The aim is to find the biaxial strain in the (001) plane that brings the volume per atom of PtRu (P4/mmm) to 14.14 Å³ with a tolerance of 0.02 Å³. Calculations are carried out at the WC level in SIESTA. The settings considered here are limited to -1.6, -0.8, 0, +0.8 and +1.6 %.

Starting at 0 %, we obtain 14.26 Å³.
The present value is too high. Because stretching a crystal usually gives it more volume, the appropriate next setting is −0.8 %, and this yields 14.15 Å³.
The result agrees with 14.14 Å³ to within the tolerance, so the search ends here, after two runs in total.